A search over biaxial strain in the (0001) plane for the wanted minimum direct gap of MgZnO2 (R3m)

Take MgZnO2 (R3m). We change its biaxial strain in the (0001) plane until the minimum direct gap is 3.383 eV, within 0.006 eV. The calculations are HSE06@PBE, done in GPAW. The geometries were fixed in advance. They had been relaxed with PBEsol. The catch is that runs exist for -2, -1, 0, +1 and +2 % and for nothing in between.

The first run is at 0 %. It gives 3.456 eV. Too high. With only one point, the direction is unclear. A second run at +1 % gives 3.426 eV. Draw a straight line through the last two runs. It hits the target at about +2.4 %. The nearest setting we can use is +2 %, and it gives 3.385 eV. That result falls inside the tolerance. The search ends here, with three runs in total.